# Screening crystals of space group P4/mmm that contain palladium for a target elastic constant C44

The 12 crystals of space group P4/mmm that contain palladium are searched for an elastic constant C44 of 42 GPa, within 4 GPa, by calculating one candidate at a time with PET-OMat-S in UPET. The volume per atom of each candidate is known from earlier calculations:

| candidate | volume per atom (Å³) |
|---|---|
| InPd2Sn | 18.56 |
| Fe4Ni2PdPt | 12.56 |
| FeCo2Pd | 12.34 |
| MnNi5Pd6 | 13.16 |
| Ti6PdPt | 16.14 |
| FePdPt2 | 14.80 |
| Ni6PdPt | 12.06 |
| Zr2ZnPd | 18.71 |
| Y2InPdSn4 | 24.11 |
| HgPd | 18.10 |
| FeNi2Pd | 12.29 |
| V2FePd | 13.00 |

In earlier results for crystals of space group P4/mmm that contain palladium, the elastic constant C44 is mostly lower where the volume per atom is larger. Candidates are chosen accordingly. FeNi2Pd comes first and gives 118 GPa. Too high. Next is Zr2ZnPd, whose volume per atom is larger at 18.71 Å³, giving 42 GPa. This crystal meets the target 42 GPa within the tolerance and ends the search after two runs.